### Searching among crystals that contain nitrogen for a crystal with a target degree of spin polarisation near the Fermi level

Which of 15 crystals that contain nitrogen has a degree of spin polarisation near the Fermi level of 48 %, within 4 %? The degree of spin polarisation near the Fermi level is calculated for one candidate at a time with rSCAN in VASP. Before these calculations, the crystal structures had been relaxed with PBEsol. Known values of the mean atomic mass for the candidates are as follows.

| candidate | mean atomic mass (u) |
|---|---|
| ZrNbVN3 (Imm2) | 46.18 |
| Fe3ReN (Pm-3m) | 73.55 |
| Nb2VN3 (Immm) | 46.46 |
| Zr2Ti2CrN5 (Immm) | 40.02 |
| HfRuN2 (P4/mmm) | 76.89 |
| HfTi2CrN4 (Pmmm) | 47.78 |
| Zr2HfVN4 (Pmm2) | 58.49 |
| HfFeNO (R3m) | 66.09 |
| VWN2 (P3m1) | 65.70 |
| ZrRu2N3 (I4/mmm) | 55.90 |
| Nb4CrN5 (P-6m2) | 49.37 |
| TiNbCrN3 (P3m1) | 39.13 |
| CrMoN2 (P-6m2) | 43.99 |
| HfCrNO (R3m) | 65.12 |
| HfCrCN (R3m) | 64.13 |

A guide for the search comes from earlier results for crystals that contain nitrogen. Within this group, a higher mean atomic mass mostly goes with a higher degree of spin polarisation near the Fermi level.

1. The first candidate is HfCrCN, with a degree of spin polarisation near the Fermi level of 58 %.
2. The value is too high, so the search turns to a lower mean atomic mass: ZrRu2N3, at 55.90 u, gives 49 %.

With this the search is complete. This crystal meets the target of 48 % within the tolerance.